Here the biaxial strain in the (11-20) plane is varied until the volume per atom of ZrCo2Si6 (P-3m1) comes to 14.1 Å³, allowing 0.1 Å³ either way. Each run is a PBEsol calculation in SIESTA. Runs can be set up at -2, -1, 0, +1 and +2 %, but not at any setting other than these.

The first calculation is at +2 % and yields 14.7 Å³.
Here it helps to recall that stretching a crystal usually gives it more volume. The value is currently too high, so the next run uses +1 % and gives 14.6 Å³.
The last step went the right way but not far enough, so the next run is at 0 %, further on. It gives 14.5 Å³.
The result moved toward the target but did not reach it. A run further along, at -2 %, gives 14.1 Å³.
That falls within the tolerance around the target, which ends the search.